# Which pressure gives CdCu2SnO4 (P-3m1) the lattice parameter a we want

At what pressure does CdCu2SnO4 (P-3m1) reach a lattice parameter a of 3.41 Å, to within 0.01 Å? I run PET-OMat-S calculations in UPET to answer that. Keep in mind that the setup allows 0, 4, 8 and 16 GPa and nothing else.

Starting at 0 GPa, I get a value of 3.47 Å. So far the value comes out too high. I choose 4 GPa next because pressure usually shortens the lattice parameters, and it gives 3.41 Å. So 4 GPa does it, with 3.41 Å, after two runs.